Calculations with PBEsol in VASP 6.6.1 are used to find the pressure at which the volume per atom of ScAl2 (cubic Laves) comes to 16.255 Å³, within 0.080 Å³. Calculations can be run only at the settings 0, 2.5, 5 and 10 GPa, so the answer has to be taken from among these values.

Starting at 0 GPa, the calculation gives 17.793 Å³.

It is known that pressure lowers the volume per atom. As the value obtained so far is too high, the search moves to 5 GPa, and the result there is 16.942 Å³.

Drawing a straight line through the two latest points puts the target at roughly 9.0 GPa. At 10 GPa, the nearest available setting, the result is 16.258 Å³.

This is within the tolerance of the target, so the search ends after three runs.

The runs described so far are gathered below, listed in the order in which they were performed.

| pressure (GPa) | volume per atom (Å³) |
|---|---|
| 0 | 17.793 |
| 5 | 16.942 |
| 10 | 16.258 |